The aim was to find, among 12 crystals that contain nickel, a crystal with a formation energy of -0.2868 eV/atom within 0.0200 eV/atom. Calculations used PBE in CP2K, one candidate after another. The table gives the mean atomic mass, known beforehand for all candidates.

\begin{tabular}{lrr}
\hline
candidate & structure & mean atomic mass (u) \\
\hline
CdNiSb4 & P2\_1/c & 110 \\
Co2NiSi6 & P-3m1 & 38 \\
TaNiH & Amm2 & 80 \\
AlNiWMo & F-43m & 91 \\
LiAl3Ni12 & P4/mmm & 50 \\
TiAlNi6 & P4/mmm & 53 \\
Mn2NiAuPb2 & R3m & 130 \\
Al6CoNiRu & P3m1 & 42 \\
TaNiSiGe & Pm & 85 \\
InNiCuAg & P4/mmm & 86 \\
Mg2Ni3P & R-3m & 43 \\
NiAg3 & Pnnm & 96 \\
\hline
\end{tabular}

The choice of candidates followed a trend from earlier results for crystals that contain nickel. In these, the mean atomic mass and the formation energy mostly rise together. Al6CoNiRu was calculated first. It gives -0.3321 eV/atom. To raise the result, we chose LiAl3Ni12, whose mean atomic mass is higher (50 u). This gives -0.2987 eV/atom. This is the crystal that was sought.